The aim was to find the strain along [110] under uniaxial stress at which the volume per atom of CsTlCl3 (Fm-3m) reached 34.682 Å³, within 0.010 Å³. This was determined by calculations with r2SCAN in VASP. Only the settings -1, 0, +1 and +2 % were accessible to the calculations.

The search began at 0 %, where the result was 34.746 Å³.

The current value was too high, and because stretching a crystal usually gives it more volume, the search turned to the side this implied. At -1 % the result was 34.685 Å³. This met the target of 34.682 Å³ within the tolerance, and no further runs were made.